Finding the biaxial strain in the (100) plane that gives Ga2AsP (Cm) the wanted mean nearest-neighbour distance

Using SIESTA 5.4.2 with LDA, I looked for the biaxial strain in the (100) plane at which the mean nearest-neighbour distance of Ga2AsP (Cm) came to 2.3367 Å, allowing a deviation of 0.0020 Å. The calculations could only be run at -3, -2, -1 and 0 %.

My first run was at 0 %. It gave 2.3701 Å.
The result so far was too high, and stretching a crystal usually moves its atoms apart. That pointed to −1 % as the next setting, which gave 2.3606 Å.
A straight line through the last two runs reached the target at about −3.5 %. The nearest available setting was −3 %, which gave 2.3368 Å.
That was within the tolerance of the target, so the search stopped there.